Finding the biaxial strain in the (001) plane that gives ZnSnP2 (I-42d) a target volume per atom

The question is which biaxial strain in the (001) plane brings the volume per atom of ZnSnP2 (I-42d) to 22.757 Å³ within 0.030 Å³. I calculate this with PET-OMat-S+D3(BJ) in UPET 0.3.1. Only the settings -1, 0, +1 and +2 % can be calculated here.

I start at 0 %, which gives 22.343 Å³.

The value so far is too low. Since stretching a crystal usually gives it more volume, I moved to +1 %, which gave 22.557 Å³.

A linear estimate from the last two runs puts the target near +1.9 %, so I run at +2 %, the closest available setting. It gives 22.765 Å³.

This is within the tolerance, so I stopped after three runs.